**Searching crystals that contain rhenium for a chosen mean nearest-neighbour distance**

We have 14 crystals that contain rhenium and want one with a mean nearest-neighbour distance of 2.711 Å, give or take 0.030 Å. Each candidate gets its own MACE-MPA-0 calculation in MACE 0.3.16. The following table gives the known mean atomic mass of each candidate.

```
candidate   structure  mean atomic mass (u)
YRe2SiC          Cmcm                 100.3
Mg4ReN4         P-43m                  37.7
ReW3            Pm-3n                 184.4
ReWMo2O12        I4mm                  47.1
TaNb2Re          P2/m                 138.2
ReW         CsCl type                 185.0
VRe2Sn           Ama2                 135.5
Ag2ReMoO6         R-3                  59.4
Re3MoSb2S4         Pm                 102.6
NbReSi          P-62m                 102.4
CoReP            Pnma                  92.0
MgTaZnRe        F-43m                 114.2
ReB4             Immm                  45.9
GaPtRe2          Pmmm                 159.3
```

The search draws on a trend in earlier results for crystals that contain rhenium. Those with a higher mean atomic mass mostly show a larger mean nearest-neighbour distance. CoReP goes first, with a mean nearest-neighbour distance of 2.205 Å. The result falls short. The next candidate, ReW3, has a higher mean atomic mass of 184.4 u and yields 2.571 Å. To raise the value, we try ReW, with a mean atomic mass of 185.0 u, which is higher. It returns 2.714 Å. The result meets the target of 2.711 Å, so this crystal is the answer.